The goal is to find the biaxial strain in the (001) plane that brings the in-plane stress of Ni2Cu3 (C2/m) to −2.44 GPa, with a tolerance of 0.50 GPa. Each run is a PBE calculation in GPAW. Keep in mind that runs exist for -2, -1, +1 and +2 % only.

The calculation at −2 % comes out at −5.07 GPa.
We move to −1 %, since the value so far is too low and more stretching needs more tensile stress. This run gives −2.45 GPa.
This lies within the tolerance of the target, so no further runs are needed.